We look for the biaxial strain in the (001) plane that brings the volume per atom of MgTaNbO6 (P-42_1m) to 10.910 Å³. A deviation of 0.030 Å³ is allowed. The method is PBEsol, in VASP 6.6.1. We can run the calculation at -3.6, -2.4, -1.2 and 0 % only.

Start at 0 %. The result is 11.372 Å³. At this point the value is too high. The next setting follows from a known fact: stretching a crystal usually gives it more volume. So we take -1.2 %. This gives 11.189 Å³. The last step helped, but more is needed. So the next run is at -2.4 %. It gives 11.016 Å³. A linear estimate from the last two runs gives about -3.1 %. The closest setting we can use is -3.6 %. The result is 10.851 Å³. The search ends without a match. 10.910 Å³ falls between the results of the neighbouring settings -3.6 % and -2.4 %, but neither is within the tolerance. The closest is -3.6 %, at 10.851 Å³. Interpolating in a straight line gives about -3.2 %.